### Which pressure gives CdO (rock salt) the wanted volume per atom

Finding the pressure at which the volume per atom of CdO (rock salt) is 12.40 Å³, within 0.06 Å³, took several PET-MAD-S 1.6 calculations in UPET, which I describe below. Bear in mind that the calculations can be set up at 0, 4, 8 and 16 GPa and at no other settings.

My starting point was 0 GPa, and the result there was 13.01 Å³. The value so far was too high, and since pressure lowers the volume per atom, the next setting had to lie on the side that corrects this. I chose 4 GPa, which gave 12.68 Å³.

Drawing a straight line through the last two results puts the target at roughly 7.4 GPa. The closest setting I could use was 8 GPa, and there the result was 12.39 Å³. Since this lies within the tolerance, the search was complete after three runs.